Among 13 crystals of space group Fm-3m, I looked for one with a maximum zone-centre phonon frequency without LO shift of 844 cm⁻¹, give or take 20 cm⁻¹. Each candidate was calculated separately with LDA in VASP. Earlier calculations give the following mean nearest-neighbour distance for the candidates:

```
candidate  mean nearest-neighbour distance (Å)
Cs2YAgF6                                2.3630
Cs2NaYF6                                2.3464
K2TaNbO6                                2.1426
Cs2LiYF6                                2.3009
SrHf2PbO6                               2.2043
Cs2RbBiF6                               2.4912
Nb3W                                    2.7833
SrTi2PbO6                               2.0986
Cs2KYF6                                 2.3886
Li6CdCl8                                2.5187
Cs2RbYF6                                2.4132
LiHf2BiO6                               2.1825
Sr2HfPbO6                               2.2067
```

For crystals of space group Fm-3m, earlier results suggest that those with a larger mean nearest-neighbour distance mostly have a lower maximum zone-centre phonon frequency without LO shift. That helps narrow down which candidate to try.

First up: Cs2KYF6, with a maximum zone-centre phonon frequency without LO shift of 516 cm⁻¹.

Since the result is below the target, I picked a crystal with a smaller mean nearest-neighbour distance, K2TaNbO6 with 2.1426 Å, and got 928 cm⁻¹.

The linear estimate from the last two results is a mean nearest-neighbour distance of about 2.1928 Å. LiHf2BiO6 comes closest among those left, with 2.1825 Å, and gives 933 cm⁻¹.

LiHf2BiO6 went in the opposite direction to what the mean nearest-neighbour distance suggested, so the mean nearest-neighbour distance is only a rough guide. Since the result is above the target, I picked a crystal with a larger mean nearest-neighbour distance, Cs2LiYF6 with 2.3009 Å, and got 467 cm⁻¹.

Drawing a straight line through the previous two points, the target should be near a mean nearest-neighbour distance of 2.2051 Å. The nearest remaining candidate is SrHf2PbO6, at 2.2043 Å, which gives 891 cm⁻¹.

A straight-line fit to the last two points suggests a mean nearest-neighbour distance of about 2.2150 Å. That makes Sr2HfPbO6 (2.2067 Å) the best remaining pick, and it comes out at 854 cm⁻¹.

It's within the tolerance, so this is the one. Total: six runs.